The search covers 11 crystals of space group P6_3/mmc and stops at one whose Debye temperature is 489 K, within 20 K. Calculations use SevenNet-l3i5 in SevenNet, one candidate per run.

The mean atomic mass of each candidate is already known and is listed below.

\begin{tabular}{lr}
\hline
candidate & mean atomic mass (u) \\
\hline
Al5Ni2 & 36.0 \\
TiAg3 & 92.9 \\
GaInCd2O5 & 54.4 \\
Ti3GaN2 & 40.2 \\
Ti3InN2 & 47.7 \\
GaRu3 & 93.2 \\
Ta2Al3C4 & 54.5 \\
YGaO3 & 41.3 \\
Ti3AlN2 & 33.1 \\
GaWN2 & 70.4 \\
AlPt2 & 139.0 \\
\hline
\end{tabular}

The choice of candidate follows a trend from earlier results for crystals of space group P6_3/mmc: where the mean atomic mass is higher, the Debye temperature is mostly lower.

The search starts with Ti3GaN2, which gives 608 K.

The result lies above the target. Next is GaWN2, whose mean atomic mass of 70.4 u is higher, and the calculation gives 357 K.

The last two results define a straight line that meets the target at a mean atomic mass of about 54.5 u. The nearest remaining candidate, Ta2Al3C4 at 54.5 u, yields 421 K.

The result lies below the target. Next is YGaO3, whose mean atomic mass of 41.3 u is lower, and the calculation gives 501 K.

The result is close enough to the target, and the search stops at this crystal.